Targeting a prescribed transverse strain of ZnHgSe2 (P3m1) via the strain along [1-100] under uniaxial stress

Calculations with Stillinger-Weber (LAMMPS 22 Jul 2025) are used to find the strain along [1-100] under uniaxial stress that brings the transverse strain of ZnHgSe2 (P3m1) to 0.4 %, within 0.1 %. Calculations are available only at the following settings: -2.4, -1.2, +1.2 and +2.4 %.

The search starts at −2.4 %, giving 0.8 %. The result so far is too high. Given that a crystal that is stretched in one direction usually shrinks across it, −1.2 % is chosen next and yields 0.4 %. This meets the target of 0.4 % within tolerance, and the search stops.